Using PBE in VASP, we go through 10 crystals of space group Amm2 that contain lead one at a time, looking for a density of states near the Fermi level of 0.555 states/eV per atom within 0.020 states/eV per atom.

We start from known values. Earlier calculations give the following mean nearest-neighbour distances:

| candidate | mean nearest-neighbour distance (Å) |
|---|---|
| CaZrGa2Pb2 | 2.9403 |
| BaZrGa2Pb2 | 2.9797 |
| BaCu2PbO4 | 2.0846 |
| La2CdPb | 3.2334 |
| Si2Pb3C3 | 2.0637 |
| LaZrGa2Pb2 | 2.9423 |
| Si2Ge3Pb2C | 2.2669 |
| Pb4Bi2PN | 2.8121 |
| NbFePb2O6 | 2.0398 |
| Au4SnPbP4 | 2.4089 |

For crystals of space group Amm2 that contain lead, earlier results suggest a simple rule: a larger mean nearest-neighbour distance mostly means a higher density of states near the Fermi level. We follow it here. The first candidate is Si2Ge3Pb2C, and its density of states near the Fermi level comes out as 0.302 states/eV per atom. Below the target, so we choose Au4SnPbP4, whose mean nearest-neighbour distance of 2.4089 Å is larger, and obtain 0.335 states/eV per atom. The value is too low. Going to a larger mean nearest-neighbour distance, the next candidate is Pb4Bi2PN at 2.8121 Å, giving 0.521 states/eV per atom. The last two results, joined by a straight line, suggest a mean nearest-neighbour distance of about 2.8858 Å. Nearest among the rest is CaZrGa2Pb2 with 2.9403 Å, and it comes out at 0.551 states/eV per atom. This crystal meets the target, and we stop after four runs.